### Finding the biaxial strain in the (110) plane that gives Mn3In2Re3C2 (P4mm) a chosen mean nearest-neighbour distance

We look for the biaxial strain in the (110) plane that brings the mean nearest-neighbour distance of Mn3In2Re3C2 (P4mm) to 2.1346 Å, allowing a tolerance of 0.0008 Å. The calculations use PBEsol in the unnamed code. Since calculations could be done at -0.5, 0, +0.5 and +1 % only, the question must be answered among these values.

At 0 %, the starting point, the result is 2.1389 Å. With the value too high, the relevant fact is that stretching a crystal usually moves its atoms apart. Accordingly the next run uses -0.5 %, giving 2.1341 Å. Since this is within the tolerance of the target value, the search is complete after two runs.